Which of these 16 crystals of space group P3m1 that contain phosphorus has a density of 4.290 g/cm³, give or take 0.090 g/cm³? One candidate at a time, MACE-MPA-0 calculations in MACE 0.3.16 answer that. For all candidates, the mean atomic mass is known beforehand:

| candidate | mean atomic mass (u) |
|---|---|
| Al2In4P3N3 | 54.02 |
| In2BP3 | 55.56 |
| AlB2P3 | 23.59 |
| Al3In3P4N2 | 48.11 |
| Ga6AsP2N3 | 49.77 |
| Al2GaP2N | 33.27 |
| Al5BP6 | 27.63 |
| Al8Bi3Sb3P2 | 79.38 |
| AlGa2PN2 | 37.57 |
| Al3SbPN | 41.28 |
| Al2SbP | 51.67 |
| GaInAsP | 72.61 |
| In3As2P | 87.55 |
| Al4B4As3P5 | 33.18 |
| Al6AsP2N3 | 28.40 |
| TaWMoP3 | 92.28 |

To pick the next candidate, it helps that earlier results for crystals of space group P3m1 that contain phosphorus show the density mostly rising with the mean atomic mass: a higher mean atomic mass tends to mean a higher density.

The first candidate is Al6AsP2N3, and its density comes out as 3.047 g/cm³. The value falls short, so the choice falls on Al3SbPN, which has a higher mean atomic mass of 41.28 u. It gives 3.564 g/cm³. Drawing a straight line through the last two points, the target sits near a mean atomic mass of 59.37 u. The closest remaining candidate is In2BP3 at 55.56 u, which gives 4.269 g/cm³. This crystal matches 4.290 g/cm³ within tolerance, which ends the search.